## The density of AlAgO2 (R-3m) as a function of share of Al replaced by Sc

For AlAgO2 (R-3m), we search for the share of Al replaced by Sc that gives a density of 6.2 g/cm³ within 0.1 g/cm³. The runs use r2SCAN in VASP. Calculations are available only at 0, 33.3, 66.7 and 100 %.

The search begins at 100 %, with a result of 5.5 g/cm³. The search began at an end of the available settings. That result falls short of the target. The next candidate is 66.7 %, on the only side left. It yields 5.8 g/cm³. The last two runs suggest, by a straight line, about 22 %. The closest setting we can use is 33.3 %. It yields 6.0 g/cm³.

The value moved the right way but not far enough. Going on to 0 % gives 6.3 g/cm³. The result lies within the tolerance. The search ends after four runs. Interpolated, the setting for exactly 6.2 g/cm³ is about 11.1 %.